At what strain along a shortest lattice vector under uniaxial stress does the band gap of WMoS4 (single layer) reach 1.821 eV, within 0.010 eV? Calculations with PBEsol in the unnamed code answer this question. Only the settings 0, +0.8, +1.6 and +3.2 % can be computed.

Starting at +3.2 %, we obtain 1.616 eV. With the first run at the edge of the range and its value too low, one side of the range is closed. The next run is at +0.8 %. Its value is 1.784 eV. The last two runs define a straight line. It meets the target at roughly +0.27 %, so the next run is at 0 %. The value is 1.815 eV. This value is close enough to the target of 1.821 eV. No further run is needed.